We search 11 crystals of space group I4_1/amd for a formation energy of -1.57 eV/atom, allowing 0.07 eV/atom. One candidate at a time is calculated with PBEsol in Quantum ESPRESSO 7.5.

Earlier calculations give the mean nearest-neighbour distance of each candidate:

| candidate | mean nearest-neighbour distance (Å) |
|---|---|
| BaLi2O2 | 1.97 |
| VWSi4 | 2.57 |
| ScInN2 | 2.23 |
| CaCr2O4 | 2.01 |
| TiNbN2 | 2.12 |
| Cu2SiO4 | 1.73 |
| MoB2 | 1.97 |
| ScSbO4 | 1.92 |
| TaBiO4 | 1.93 |
| Al2Ir | 2.58 |
| ZrSiO4 | 1.71 |

Earlier results hold a useful trend for crystals of space group I4_1/amd. Their formation energies mostly rise with their mean nearest-neighbour distances, so a larger mean nearest-neighbour distance points to a higher formation energy, and this guides the choice.

The calculation for ScSbO4, the first candidate, gives -2.13 eV/atom. The result is too low. With a larger mean nearest-neighbour distance of 2.12 Å, TiNbN2 is next and gives -1.59 eV/atom. The match is within the tolerance, so the search over crystals is complete.